Using LDA in VASP, we calculate the density of 12 crystals that contain arsenic one after another until one reaches 4.648 g/cm³ within 0.200 g/cm³. For every candidate, the mean atomic mass is already known and appears in the following table.

| candidate | mean atomic mass (u) |
|---|---|
| CrNiAs (P-62m) | 62 |
| OsPbAsP (P3m1) | 126 |
| Cd3As2 (Pn-3m) | 97 |
| GaAlAs2 (R3m) | 62 |
| Al6AsP5 (P-4m2) | 33 |
| CsZnBAsPO8 (P1) | 34 |
| Al2AsP (P3m1) | 40 |
| ScCuAsCl (R3m) | 55 |
| Al4As3N (Pm-3m) | 43 |
| Zr3As4 (I-43d) | 82 |
| Al4AsP3 (Pmm2) | 34 |
| SbAs (R3m) | 98 |

The choice follows a trend from earlier results for crystals that contain arsenic: those with a higher mean atomic mass mostly show a higher density.

We start with CrNiAs, whose density comes out at 8.610 g/cm³. Being above the target, this points to a crystal with a lower mean atomic mass, and Al6AsP5, at 33 u, yields 2.640 g/cm³. The straight line through the last two results meets the target at a mean atomic mass of about 43 u, so Al4As3N, with 43 u, comes next. It gives 4.585 g/cm³. This crystal therefore matches the target of 4.648 g/cm³, and the search stops after three runs.